At which pressure does the maximum zone-centre phonon frequency without LO shift of AlBN2 (R3m) reach 1056.4 cm⁻¹, within 2.0 cm⁻¹? Answered by PBEsol calculations in VASP. Runs are possible only at 0, 2.5, 5 and 10 GPa.

First run at 0 GPa: 1021.7 cm⁻¹. Value too low at the extreme setting of the first run. That leaves settings on one side only. Next: 2.5 GPa, giving 1030.3 cm⁻¹.

A straight line through the last two results points to about 10.1 GPa. 10 GPa is the nearest setting and gives 1055.3 cm⁻¹. That meets the target of 1056.4 cm⁻¹ within tolerance after three runs. Search complete.